This entry seeks the pressure at which HfWO5 (I4mm) has a minimum direct gap of 1.58 eV. A deviation of 0.01 eV is accepted. The runs use PW91 in VASP 6.6.1. These calculations start from structures relaxed with PBE. Runs are available only at the following settings: 0, 1.5, 3, 4.5 and 6 GPa.

Starting at 0 GPa gives a value of 1.55 eV. The first setting tried was the outermost one available. The value it produced was too low. Only one direction is left open. The next run uses 3 GPa and returns 1.61 eV. The last two runs define a straight line. It meets the target at about 1.5 GPa. At 1.5 GPa, the nearest setting, the value is 1.58 eV. This value counts as a match for the target of 1.58 eV. The search ends here.